Calculations with PET-OMat-S in UPET are used to find, among 10 crystals of space group I4mm, a crystal whose Debye temperature equals 895 K to within 10 K. Only one candidate is calculated at a time.

Values of mean nearest-neighbour distance from earlier calculations are given below for all candidates.

```
candidate      mean nearest-neighbour distance (Å)
Zr3Hf2CN4                                    2.267
MoSiGe                                       2.638
VWSi                                         2.646
TaNbWSi6                                     2.651
TiTaNbC3                                     2.180
ZrTiAl6                                      2.789
Ti7C3N4                                      2.125
BaAl3Cu                                      2.758
SrAg2BiP                                     2.837
Al8CoPtRh4Ru2                                2.567
```

Among crystals of space group I4mm, earlier results indicate that the Debye temperature is mostly lower where the mean nearest-neighbour distance is larger. This trend was used in selecting candidates.

For ZrTiAl6, the first candidate, the Debye temperature is calculated to be 576 K. As the value falls short of the target, a candidate with a smaller mean nearest-neighbour distance is chosen, namely Zr3Hf2CN4 (2.267 Å), which yields 558 K. Against the expected tendency, Zr3Hf2CN4 gives a value further from the target, so the mean nearest-neighbour distance cannot be the sole criterion. Further calculations are performed. Since the value is too low, the search moves to a smaller mean nearest-neighbour distance. For Ti7C3N4, with 2.125 Å, 893 K is obtained. This crystal is thus the one sought, and no further candidates were calculated. In total, three runs were made.